To find a formation energy of −0.138 eV/atom within 0.006 eV/atom among 8 crystals of space group C2 that contain tungsten, we calculated the candidates one at a time with r2SCAN in VASP. Here is the mean nearest-neighbour distance for each candidate, taken from earlier calculations.

```json
[
  {"candidate": "Ta2NbAl2W3", "mean nearest-neighbour distance (Å)": 2.604},
  {"candidate": "Ni4WMo3Se16", "mean nearest-neighbour distance (Å)": 2.428},
  {"candidate": "Ti2WSi3Ge3", "mean nearest-neighbour distance (Å)": 2.583},
  {"candidate": "Ti2TaAl2W3", "mean nearest-neighbour distance (Å)": 2.569},
  {"candidate": "ZrWSi2Ge2", "mean nearest-neighbour distance (Å)": 2.572},
  {"candidate": "HfWSi2Ge2", "mean nearest-neighbour distance (Å)": 2.559},
  {"candidate": "TiWSi2Ge2", "mean nearest-neighbour distance (Å)": 2.533},
  {"candidate": "W3Mo5", "mean nearest-neighbour distance (Å)": 2.733}
]
```

The choice is guided by earlier results for crystals of space group C2 that contain tungsten, where the formation energy is mostly higher when the mean nearest-neighbour distance is larger. The search begins with TiWSi2Ge2, at −0.213 eV/atom. That is too low, so next comes a crystal with a larger mean nearest-neighbour distance: Ta2NbAl2W3, at 2.604 Å. It gives −0.142 eV/atom. This is the crystal the search was after, found after two runs.